Which of 15 crystals that contain cadmium has an effective electron mass of 0.19 mₑ, within 0.01 mₑ? Candidates are calculated one at a time with PBEsol in VASP 6.6.1.

Earlier calculations already give the minimum direct gap of every candidate, listed below.

| candidate | structure | minimum direct gap (eV) |
|---|---|---|
| In2CdTe4 | I-4 | 0.78 |
| Cd3Br4F2 | I4/mmm | 1.74 |
| ScInCd3O6 | R3m | 0.53 |
| SrCd3F8 | Pm-3m | 3.45 |
| Mg2ZnCdTe4 | Pm | 1.23 |
| BeCd3O4 | I-42m | 0.38 |
| MgAlGa3CdSe8 | R3m | 0.64 |
| Cd3SeS2 | P31m | 0.83 |
| Mg2BeCd2HgSe6 | Pm | 1.02 |
| Mg2ZnCdSe4 | Pm | 1.33 |
| Zn4CdTe5 | R3m | 0.89 |
| Zn3CdSeS3 | R3m | 1.43 |
| RbCdH2I3O | Cc | 2.60 |
| CdAg2HgAs2S6 | P1 | 1.29 |
| Cd6SeS5 | P-4m2 | 0.86 |

Among crystals that contain cadmium, a larger minimum direct gap has mostly gone with a larger effective electron mass in earlier results, so the choice is made with that in mind.

A first calculation on RbCdH2I3O returns 0.30 mₑ. Above target, so the next pick is Zn3CdSeS3, whose minimum direct gap, 1.43 eV, is smaller. Result: 0.14 mₑ. The linear estimate from the last two results is a minimum direct gap of about 1.80 eV. Of the crystals left, Cd3Br4F2, at 1.74 eV, is nearest, and it gives 0.26 mₑ. Result of this search: none. From the three runs and the rule that steered them, the wanted crystal should have a minimum direct gap of at least 1.43 eV and at most 1.74 eV. Checking the untried candidates turned up none in that range. Of the results obtained, the closest was Zn3CdSeS3's, 0.14 mₑ.